# Matching a target formation energy within a set of crystals of space group Amm2

Calculations with PBEsol in SIESTA, performed for one candidate at a time, were used to find which of 11 crystals of space group Amm2 has a formation energy of -1.5310 eV/atom, within 0.0700 eV/atom.

Earlier calculations provide the mean nearest-neighbour distance for every candidate, as given below.

| candidate | mean nearest-neighbour distance (Å) |
|---|---|
| KLaRu2O6 | 2.0816 |
| KZr2AlO6 | 1.9684 |
| TiAl4W | 2.6772 |
| Ta3CN2 | 2.0823 |
| TaRe2WP4 | 2.4418 |
| Ga5Ag3 | 2.7314 |
| Zr2HfTiN2 | 2.1671 |
| WSnO5 | 1.9117 |
| AlGa3Sb2P2 | 2.4753 |
| YVCoAu | 2.4630 |
| HfTiGe2 | 2.6430 |

The choice of the next candidate was based on earlier results for crystals of space group Amm2, in which a larger mean nearest-neighbour distance mostly accompanies a higher formation energy.

The first candidate, WSnO5, gives a formation energy of -1.8557 eV/atom.

Being too low, the value calls for a larger mean nearest-neighbour distance. For KZr2AlO6, with 1.9684 Å, the result is -2.9826 eV/atom.

Contrary to expectation, KZr2AlO6 brought the result further away. Other factors besides the mean nearest-neighbour distance play a role, and the search goes on. Next, TaRe2WP4 was chosen for its larger mean nearest-neighbour distance of 2.4418 Å, since the previous value was too low. It yields -0.4607 eV/atom.

From the last two results, a straight line meets the target at a mean nearest-neighbour distance of roughly 2.2409 Å. Among those left, Zr2HfTiN2 is nearest with 2.1671 Å, and its result is -1.5208 eV/atom.

The search among crystals stopped here, with the sought crystal identified after four runs.